**Locating a crystal with a chosen effective electron mass among crystals of four elements**

Our target is an effective electron mass of 0.17 mₑ, within 0.03 mₑ, among 11 crystals of four elements. Candidates are calculated one at a time with PBEsol in VASP. The following table collects the minimum direct gap for each candidate, as obtained in earlier calculations.

```
candidate           minimum direct gap (eV)
AlB4As4N (R3m)                        0.943
Cd4Te2SeS (P-42m)                     0.419
Al8Sb3AsP4 (R3m)                      0.487
ScCuSeS (Pmm2)                        1.595
Rb2InAgF6 (Fm-3m)                     1.527
Mg2Cd2TeS3 (P3m1)                     0.333
CsLuC2O6 (C2/c)                       4.580
Ba2CaTi3O9 (Cmm2)                     2.163
Ti2GeSnO8 (Immm)                      1.517
Ba2SbPO6 (Fm-3m)                      2.790
Al2GaIn2N5 (I-4m2)                    0.968
```

Among crystals of four elements, a larger minimum direct gap has mostly gone together with a larger effective electron mass in earlier results. This trend guides which candidate we try next.

For ScCuSeS, the first candidate, we obtain 0.96 mₑ. Being above the target, this calls for a candidate with a smaller minimum direct gap. Mg2Cd2TeS3, at 0.333 eV, gives 0.15 mₑ. This is close enough to 0.17 mₑ to satisfy the tolerance, and we take this crystal as the result.